Among 12 crystals of space group R3c, a crystal is sought whose formation energy is −2.555 eV/atom ± 0.090 eV/atom. Candidates are calculated one by one with PBE in the unnamed plane-wave code.

Known volume per atom of the candidates (earlier calculations):

```
candidate  volume per atom (Å³)
ScAlO3                     10.0
AlInO3                     10.5
GaInS3                     20.8
ScBiO3                     14.1
GaInSe3                    24.5
GaInTe3                    31.2
LuGaO3                     11.7
LiNbS3                     19.7
CoRuO3                     10.3
GaInO3                     11.5
TaAgS3                     20.7
NaNbSe3                    25.4
```

Earlier results for crystals of space group R3c show that those with a larger volume per atom mostly have a higher formation energy. This guides the choice of the next candidate.

Calculation begins with ScAlO3, which gives −3.208 eV/atom. Since the value lies below the target, ScBiO3 is chosen for its larger volume per atom of 14.1 Å³. It yields −2.343 eV/atom. From a straight line through the two latest results, the volume per atom sought is about 13.1 Å³, so LuGaO3, whose volume per atom of 11.7 Å³ is nearest among those remaining, is calculated next. It gives −2.604 eV/atom. This crystal is the one sought, and the search ends after three runs.